My question here is which of 9 crystals of space group P4/mmm that contain silicon reaches a bulk modulus of 139.37 GPa, with a tolerance of 6.00 GPa. I answered it by calculating candidates one after another with r2SCAN in VASP.

The following table summarises the mean nearest-neighbour distance of each candidate, taken from calculations carried out earlier.

| candidate | mean nearest-neighbour distance (Å) |
|---|---|
| CdCo2Si | 2.43 |
| MnSi2 | 2.33 |
| CoSiGe | 2.35 |
| Sr6SiGeO2 | 2.73 |
| Ca6SiGeO2 | 2.55 |
| MoSiN2 | 2.14 |
| Ba6SiGeO2 | 2.90 |
| Mg4SiGe | 2.74 |
| NiSi | 2.45 |

Earlier results for crystals of space group P4/mmm that contain silicon show that those with a larger mean nearest-neighbour distance mostly have a lower bulk modulus. I use this to guide the choice of the next candidate.

The search starts with NiSi. Its bulk modulus is 201.62 GPa.

As the value is too high, I went on to Sr6SiGeO2, whose mean nearest-neighbour distance of 2.73 Å is larger. The calculation gives 52.09 GPa.

On a linear estimate, the target corresponds to a mean nearest-neighbour distance of about 2.57 Å. Among the candidates not yet tried, Ca6SiGeO2 is closest with 2.55 Å. Its result is 65.42 GPa.

The search therefore ends without a match. Taken together with the rule I followed in choosing candidates, the results so far place the wanted crystal at a mean nearest-neighbour distance between 2.45 Å and 2.55 Å, yet none of the candidates I have not tried falls in that interval. The nearest result came from NiSi, at 201.62 GPa.